### Which of the crystals that contain barium reaches the wanted effective electron mass

The search covers 10 crystals that contain barium and looks for an effective electron mass of 0.069 mₑ, allowing 0.010 mₑ. Candidates are calculated singly with PBEsol, using GPAW. The structures used here were relaxed beforehand with PBE, a separate method from the one used for the properties. Earlier calculations already provide the minimum direct gap for every candidate, and these values are collected in the following table.

```
candidate                  minimum direct gap (eV)
Ba2NaLiSb2 (P-62m)                             0.7
Ba2NaLiBi2 (P-62m)                             0.4
BaNb2Bi2O11 (R-3m)                             0.7
BaZrAl2O6 (P4/mmm)                             2.0
BaCaHf2O6 (P4/mmm)                             3.8
BaHfAl2O6 (P4/mmm)                             2.4
BaZrO3 (cubic perovskite)                      3.3
Ba3ZrSn2O9 (Cmmm)                              2.1
Ba2NaLiAs2 (P-62m)                             0.6
Ba2NaLiP2 (P-62m)                              0.7
```

Earlier results for crystals that contain barium indicate that a larger minimum direct gap mostly goes with a larger effective electron mass, and the workflow uses this to choose among the candidates.

Beginning with Ba2NaLiSb2, the workflow obtains an effective electron mass of 0.267 mₑ. Since the result lies above the target, a crystal with a smaller minimum direct gap is taken next: Ba2NaLiBi2, at 0.4 eV, which gives 0.073 mₑ. With this value the crystal meets the requirement, and no further candidates need to be calculated.